The task is to find which of 12 crystals that contain potassium has a volume per atom of 16.4 Å³, within 1.0 Å³. The volume per atom is calculated for one candidate at a time, with CHGNet 0.3.0 in the chgnet package.

The mean atomic mass is known for all candidates. The table lists it.

\begin{tabular}{lr}
\hline
candidate & mean atomic mass (u) \\
\hline
K5AuAs2 (P6\_3/mmc) & 68 \\
KNiP3O9 (R3) & 24 \\
KAu2 (P6\_3/mmc) & 144 \\
K2Te (antifluorite) & 69 \\
K4ZrCO6 (Imm2) & 30 \\
K2NaAlAs2 (Ibam) & 46 \\
KCl (rock salt) & 37 \\
K2PtC2 (P-3m1) & 59 \\
KTaSe3 (cubic perovskite) & 91 \\
Cs2KInI6 (Fm-3m) & 118 \\
KZr2BiO6 (P4/mmm) & 53 \\
KNa3H4 (Pm-3m) & 14 \\
\hline
\end{tabular}

The choice of candidates is guided by earlier results. For crystals that contain potassium, those with a higher mean atomic mass mostly have a larger volume per atom. K2PtC2 is calculated first. It gives 24.2 Å³. The value is above the target. The next candidate should have a lower mean atomic mass. KCl has 37 u, and it gives 32.4 Å³. For KCl, the value went the wrong way. The mean atomic mass alone does not decide the outcome. The search continues. Because the result is too high, we choose KNa3H4, whose mean atomic mass of 14 u is lower. Its result is 15.7 Å³. The result matches the target of 16.4 Å³ within the tolerance. The search ends with this crystal.